# Finding the share of F replaced by Br that gives NaF (rock salt) the wanted longitudinal speed of sound

The target is a longitudinal speed of sound of 5.6 km/s for NaF (rock salt), within 0.1 km/s. I varied the share of F replaced by Br and calculated each setting with PBE in GPAW 26.7.0. The runs are limited to 0, 25, 50, 75 and 100 %.

I started at 100 %. That gives 3.3 km/s. My first run sat at the very end of the available settings. Its value came out too low. So the search can only move in one direction. I ran 75 % next. The result is 3.6 km/s. The change went the right way but fell short. Going on to 50 % gives 4.0 km/s. The last step helped, but not enough. 25 %, further along, gives 4.6 km/s. The direction was right, the distance too short. The next run, at 0 %, gives 5.6 km/s. This one is within the tolerance. The search is finished.